### Worked example: which strain along [0001] under uniaxial stress yields the wanted density for Al2AsP (R3m)

We want the strain along [0001] under uniaxial stress at which Al2AsP (R3m) has a density of 3.070 g/cm³. A deviation of up to 0.005 g/cm³ is acceptable. The calculations use GFN1-xTB in tblite. The allowed settings are -3, -1.5, 0, +1.5 and +3 %, and no others.

Start with a run at 0 %. This gives 3.094 g/cm³.

The value so far is too high. We know that stretching a crystal usually lowers its density. This tells us which side to search. The next setting is +3 %, and it gives 3.041 g/cm³.

A straight line through the last two runs reaches the target at about +1.4 %. The nearest available setting is +1.5 %. It gives 3.068 g/cm³.

The value matches the target within the tolerance. The search is complete after three runs.

The table below lists all runs described above. They appear in the order in which they were made.

```
strain (%)	density (g/cm³)
0	3.094
3	3.041
1.5	3.068
```